The question addressed is which biaxial strain in the (0001) plane brings the band gap of NaSbO3 (R-3) to 4.599 eV, within 0.020 eV. Answers are obtained from HSE06 calculations carried out in VASP. All structures were first relaxed using PBEsol, and the present calculations were performed on these relaxed structures. Calculations are available only at the following settings: -1, -0.5, 0, +0.5 and +1 %.

Starting at 0 %, one obtains 4.502 eV. The value is too low. Since one run alone does not indicate the direction, a further calculation is performed at −1 %. It yields 4.686 eV.

A linear estimate from the two latest runs gives approximately −0.53 %. The nearest available setting is −0.5 %, where the result is 4.598 eV. With this result inside the tolerance, the search is complete after three runs.

The runs described above are listed below in the order in which they were carried out.

```
strain (%)  band gap (eV)
0                   4.502
−1                  4.686
−0.5                4.598
```